### Sheets that contain tin with a chosen effective hole mass

Which of these 14 sheets that contain tin has an effective hole mass of 0.15 mₑ, within 0.03 mₑ? The effective hole mass is calculated with PBEsol in VASP, one candidate at a time.

From earlier calculations, the candidates have the following values of minimum direct gap.

```json
[
  {"candidate": "Ge5SnSe3O3", "minimum direct gap (eV)": 1.72},
  {"candidate": "Ge5SnSe3S3", "minimum direct gap (eV)": 1.09},
  {"candidate": "MgSn3O4", "minimum direct gap (eV)": 2.71},
  {"candidate": "ScSnSbS4", "minimum direct gap (eV)": 1.00},
  {"candidate": "GeSnS4", "minimum direct gap (eV)": 1.13},
  {"candidate": "Pt3SnSe8", "minimum direct gap (eV)": 1.23},
  {"candidate": "ZrHfSn2Se8", "minimum direct gap (eV)": 0.91},
  {"candidate": "Sn2Se3S", "minimum direct gap (eV)": 0.87},
  {"candidate": "GeSnBi4S8", "minimum direct gap (eV)": 0.87},
  {"candidate": "Hf2SnS6", "minimum direct gap (eV)": 1.53},
  {"candidate": "GeSnBi4Se8", "minimum direct gap (eV)": 0.87},
  {"candidate": "GeSnPCl", "minimum direct gap (eV)": 1.28},
  {"candidate": "GaSnSbS4", "minimum direct gap (eV)": 0.81},
  {"candidate": "SnIBr", "minimum direct gap (eV)": 2.58}
]
```

In earlier results for sheets that contain tin, the ones with a larger minimum direct gap mostly had a larger effective hole mass as well. This serves as a guide for the search. First up is Ge5SnSe3O3, with a result of 0.73 mₑ. Since the result is above the target, a crystal with a smaller minimum direct gap comes next. Hf2SnS6, at 1.53 eV, gives 0.40 mₑ. A linear estimate from the last two results points to a minimum direct gap of about 1.39 eV. GeSnPCl, at 1.28 eV, is the nearest of those left, and its result is 0.32 mₑ. That is above the target. Next comes Pt3SnSe8, with a smaller minimum direct gap of 1.23 eV, and it gives 0.58 mₑ. Pt3SnSe8 breaks the rule of thumb, moving away from the target. So the minimum direct gap is only a rough guide, and the search goes on from here. To bring the value down, a crystal with a smaller minimum direct gap is needed. Ge5SnSe3S3, with a minimum direct gap of 1.09 eV, gives 0.17 mₑ. So this is the crystal in question, and the search stops after five runs.